Search over biaxial strain in the (10-10) plane for Ta6CN2 (P312), target density 15.257 g/cm³ within 0.030 g/cm³, using r2SCAN in VASP. Choice of setting is restricted to -1.6, -0.8, 0, +0.8 and +1.6 %.

Start at 0 %, giving 15.425 g/cm³. The value is too high. Since stretching a crystal usually lowers its density, the next setting is +1.6 %, which gives 15.119 g/cm³.

A straight line through the last two results points to about +0.88 %. +0.8 % is the nearest setting and gives 15.268 g/cm³. That meets the target of 15.257 g/cm³ within tolerance after three runs. Search complete.